Among 10 crystals of space group Cc, one with a volume per atom of 13.5 Å³ is sought. The tolerance is 0.6 Å³. Calculations run one by one with VASP and PBE+U.

For each candidate, the mean atomic mass is known in advance:

```
candidate    mean atomic mass (u)
NbV3Ag2O8                    42.1
Cs2MnP2O7                    41.2
Na4Eu2SnAs4                  74.0
Ba4MnFeO6                    63.0
Sr2MnOF6                     36.0
CaNi2SiO6                    28.2
BaTmCo4O7                    50.3
Na4Eu2GeAs4                  69.8
Na4Eu2SiAs4                  65.8
MgScV3O8                     26.9
```

This search draws on earlier results for crystals of space group Cc. In those, the volume per atom was mostly larger when the mean atomic mass was higher. The next candidate is chosen accordingly.

The calculation for Cs2MnP2O7 comes first. Its volume per atom is 20.4 Å³. The target is lower. Hence MgScV3O8 is tried, whose mean atomic mass is lower at 26.9 u. Its value is 11.5 Å³. The linear estimate from the last two results is a mean atomic mass of roughly 30.1 u. CaNi2SiO6, with 28.2 u, is the closest of those left, and its result is 11.4 Å³. The result for CaNi2SiO6 moved away from the target. This runs against the rule of thumb. So the mean atomic mass is not all that counts. The search goes on. A result that is too low calls for a higher mean atomic mass. The candidate Sr2MnOF6 has 36.0 u. It yields 13.6 Å³. The target of 13.5 Å³ is met by Sr2MnOF6, with 13.6 Å³. The search used four runs.